Which of 9 crystals that contain sulfur has a band gap of 1.6 eV, within 0.1 eV? To answer this, candidates are calculated one after another with LDA in GPAW.

The mean atomic mass is already known for each candidate and is listed in the table below.

| candidate | mean atomic mass (u) |
|---|---|
| W2TeSe2S (P3m1) | 114.21 |
| Y2PS (P4/mmm) | 60.21 |
| Ga2CdS4 (spinel) | 54.30 |
| Mg8SeS7 (P3m1) | 31.11 |
| YAgS2 (R-3m) | 65.22 |
| ZnBeS2 (R3m) | 34.63 |
| Al3Ga5S8 (P3m1) | 42.88 |
| CoS (rock salt) | 45.50 |
| Mg2ZrSnS2O4 (I4/m) | 38.67 |

Among crystals that contain sulfur, a higher mean atomic mass has mostly come with a smaller band gap in earlier results. The search used this to decide which candidate to try.

The first candidate is CoS, and its band gap comes out as 0.0 eV. The result is below the target, so we choose a crystal with a lower mean atomic mass, namely Mg8SeS7 (31.11 u). It gives 2.7 eV. A straight line through the last two results suggests a mean atomic mass near 36.97 u. Of those remaining, Mg2ZrSnS2O4 (38.67 u) is closest, and it gives 1.6 eV. This is within the tolerance, and the search ended after three runs with this crystal.